Finding the biaxial strain in the (001) plane that gives CaFeF4 (I4/mcm) a desired density

For CaFeF4 (I4/mcm), the biaxial strain in the (001) plane is sought at which its density comes to 3.717 g/cm³, within 0.010 g/cm³, by means of MACE-MPA-0 calculations performed with MACE. Calculations are available only at -2.4, -1.2, 0 and +1.2 %, so the answer can be given only in terms of these settings.

The search begins at +1.2 %, where the calculation yields 3.514 g/cm³. The value obtained so far is too low, and since stretching a crystal usually lowers its density, the next run was placed at −1.2 %, which gave 3.646 g/cm³. Drawing a straight line through the two most recent runs places the target at roughly −2.5 %, so the next run is made at the nearest available setting, −2.4 %, and gives 3.715 g/cm³. This falls within the tolerance around the target of 3.717 g/cm³, so the search closes after three runs.